Volume per atom screening across crystals that contain silicon

Which of these 11 crystals that contain silicon reaches a volume per atom of 14.871 Å³, to within 0.300 Å³? Candidates were calculated one by one, PET-MAD-S 1.6+D3(BJ) in UPET 0.3.1. Mean atomic mass is available for all candidates beforehand:

| candidate | mean atomic mass (u) |
|---|---|
| Si3Ge3N8 (R3) | 29.6 |
| SiPbN2 (R3m) | 65.8 |
| Cu2HgSiS4 (I-42m) | 60.5 |
| TiSi5N8 (I-4) | 21.5 |
| HfSiC2 (P3m1) | 57.6 |
| Ti2Pt2SiGe (R3m) | 97.8 |
| Si3SnC4 (P3m1) | 31.4 |
| Si2GeC (I-42d) | 35.2 |
| TiPtSi (Pnma) | 90.3 |
| SnSiO4 (P2_1/c) | 35.1 |
| ZrSi4GeN8 (Pm) | 27.7 |

Among crystals that contain silicon, a higher mean atomic mass has mostly gone with a larger volume per atom in earlier results, so the search uses that.

The first run, for Si3SnC4, gives 11.641 Å³. The result is too low. Cu2HgSiS4, whose mean atomic mass is 60.5 u and so higher, gives 18.853 Å³. Too high. Moving to a lower mean atomic mass, I ran Si2GeC (mean atomic mass 35.2 u) and got 14.690 Å³. That is close enough to 14.871 Å³ to be within the tolerance, so this crystal is the one sought.